At what pressure does Ge2Se6C (C222) reach a lattice parameter a of 6.3353 Å, within 0.0200 Å? Calculations with r2SCAN+D3(BJ)-ATM in the unnamed code can answer that, as follows. Of all the settings one might want, only 0, 1.5, 3 and 4.5 GPa can actually be computed.

I started at 4.5 GPa, which gives 5.9229 Å. So far the result is too low, and because pressure usually shortens the lattice parameters, the search moves to 3 GPa. That run gives 6.0421 Å. From a straight line through the two most recent results, the target should be at about -0.7 GPa. The run at 0 GPa, as close as possible to that, gives 6.3269 Å. That is within tolerance of the target, so the search stops here.